Searching crystals that contain yttrium for a given density of states near the Fermi level

Which of 12 crystals that contain yttrium has a density of states near the Fermi level of 0.308 states/eV per atom, within 0.020 states/eV per atom? This is answered by calculating the density of states near the Fermi level of one candidate at a time, with LAK in VASP 6.6.1. The geometries were not relaxed with the method used for the values here, but with r2SCAN.

The table below lists the mean atomic mass of each candidate, which was known before the search began.

```
candidate           mean atomic mass (u)
YAl2Si2 (P-3m1)                    39.81
Y2GeO4 (I4/mmm)                    44.92
Y3Sc3FeSb2 (Amm2)                  77.88
YAl2 (cubic Laves)                 47.62
KYNb2O6 (I-42m)                    40.98
SrYFe2O5 (P4/mmm)                  40.91
YScAl2As4 (I4/mmm)                 60.94
Y2GaInAs4 (P4/mmm)                 82.76
YPd2Sb2 (P4/nmm)                  109.05
YAl2InAs4 (P4/mmm)                 69.67
YNi2 (cubic Laves)                 68.76
YGaPt (P-62m)                     117.90
```

The choice of candidates is guided by earlier results for crystals that contain yttrium. In these, a higher mean atomic mass has mostly come with a higher density of states near the Fermi level. For the first candidate, YGaPt, the calculation gives 0.649 states/eV per atom. The last result is too high, so a crystal with a lower mean atomic mass is next: YAl2InAs4, whose mean atomic mass is 69.67 u. It gives 0.303 states/eV per atom. This crystal meets the target of 0.308 states/eV per atom, which ends the search.